There are 9 crystals of three elements to choose from. The aim is a shear modulus of 64.4 GPa, within 3.0 GPa. Candidates are calculated one after the other with PET-OMat-S in UPET 0.3.1. The table below gives the volume per atom for each candidate. These values come from earlier calculations.

| candidate | structure | volume per atom (Å³) |
|---|---|---|
| ZnIn2S4 | Ama2 | 25.035 |
| Re2MoO9 | Cmmm | 15.056 |
| Pb3SeS2 | P2/m | 28.075 |
| NaLi2P | Heusler | 15.215 |
| VMoH | Cm | 10.587 |
| ScNbGe4 | I422 | 19.278 |
| HfTi4N5 | Immm | 10.091 |
| Ge2Sn3C | Imm2 | 24.606 |
| CaMg2As2 | P-3m1 | 23.767 |

We use a rule from earlier results for crystals of three elements. In these crystals, the shear modulus mostly falls as the volume per atom rises. So a larger volume per atom points to a lower shear modulus.

The first crystal tried is Pb3SeS2. The result is 24.9 GPa. Since the result is too low, the next candidate has a smaller volume per atom. It is CaMg2As2, whose volume per atom is 23.767 Å³. The calculation gives 35.2 GPa. A linear estimate suggests a volume per atom of about 11.554 Å³. No remaining candidate is closer to this than VMoH, at 10.587 Å³. The calculation gives 64.6 GPa. This is within the tolerance of the target. This crystal is the one we were looking for.